**Search over biaxial strain in the (001) plane for the minimum direct gap of AlBN2 (Pca2_1)**

AlBN2 (Pca2_1), minimum direct gap. Want 4.3 eV, within 0.1 eV. Will scan biaxial strain in the (001) plane. TPSS calculations in VASP. We can compute at -3, -1.5, 0, +1.5 and +3 % and at no other settings.

First run at −1.5 %: 4.9 eV.

Too high. Probe at +1.5 % to find the direction. It gives 4.3 eV. That is within the tolerance. We stop here.